Among 13 crystals of two elements, we look for a mean nearest-neighbour distance of 2.8398 Å within 0.0500 Å, calculating one candidate after another with PBE in GPAW. We start from the mean atomic mass of each candidate, already available and shown below.

| candidate | structure | mean atomic mass (u) |
|---|---|---|
| AsS | rock salt | 53.49 |
| ScP2 | P6/mmm | 35.63 |
| VH2 | fluorite | 17.65 |
| ZrAs | rock salt | 83.07 |
| InSb | NiAs type | 118.29 |
| MgPb3 | P-6m2 | 161.48 |
| ZnS | zinc blende | 48.72 |
| ZrGe | Cmcm | 81.93 |
| HfV | WC type | 114.72 |
| PtPb | NiAs type | 201.14 |
| Li2Pb | cubic Laves | 73.69 |
| CO2 | P4_12_12 | 14.67 |
| Al2Mo | P4/mmm | 49.97 |

Among crystals of two elements, a higher mean atomic mass has mostly gone with a larger mean nearest-neighbour distance in earlier results, and the search uses this as a guide.

The first candidate is ZrAs, and its mean nearest-neighbour distance comes out as 2.7310 Å. Too low. The next choice is HfV, whose mean atomic mass of 114.72 u is higher, and its result is 2.8684 Å. This is within the tolerance, so this crystal is the one sought.